Among 10 crystals that contain fluorine, find one with a mean nearest-neighbour distance of 2.12 Å (tolerance 0.03 Å). Calculations: rev-vdW-DF2 in CP2K, one candidate per run. Each candidate's mean atomic mass is known in advance:

| candidate | mean atomic mass (u) |
|---|---|
| Tc2N3F3 (C2) | 37 |
| SrSiS2F2 (Pmn2_1) | 36 |
| ScZn2Se3F (P-6m2) | 62 |
| BaAsF (Cmcm) | 77 |
| BrF3 (Cmc2_1) | 34 |
| SrCuTeF (P4/nmm) | 74 |
| HfF4 (P2/c) | 51 |
| BaBiS2F (P4/nmm) | 86 |
| Rb2TlWF6 (Fm-3m) | 67 |
| NaF (rock salt) | 21 |

The choice uses a trend from earlier results for crystals that contain fluorine: where the mean atomic mass is higher, the mean nearest-neighbour distance is mostly larger too. First candidate BaBiS2F, result 2.67 Å. Since the value is too high, the next candidate is HfF4, whose mean atomic mass is lower (51 u). Result: 2.10 Å. It matches 2.12 Å, which ends the search after two runs.